Runs with r2SCAN in GPAW 26.7.0 were made to find the biaxial strain in the (0001) plane at which CaCuP (P6_3/mmc) had an in-plane stress of 2.88 GPa, within 0.30 GPa. Calculations could be carried out only at -1.5, -0.75, +0.75 and +1.5 %.

A first calculation was made at +0.75 %. The result was 1.55 GPa.

At this point the result was too low. It is known that more stretching needs more tensile stress. The search therefore moved to +1.5 %, which gave 3.03 GPa.

The result lay close enough to the target of 2.88 GPa, so the search stopped here.

An interpolation between the runs placed the exact value of 2.88 GPa at about +1.424 %.